The question is which biaxial strain in the (100) plane gives Ga (Cmce) a maximum zone-centre phonon frequency without LO shift of 216.4 cm⁻¹, with a tolerance of 0.5 cm⁻¹. PBE calculations in VASP 6.6.1 settle it. Runs are restricted to 0, +1.2, +2.4 and +3.6 %, and the search is confined to these settings.

The first run, at 0 %, gives 218.0 cm⁻¹. The search began at the limit of the available settings, and the result there was too high. With only one direction left open, the next run took +1.2 % and returned 216.7 cm⁻¹. This is within the tolerance. The search is complete after two runs.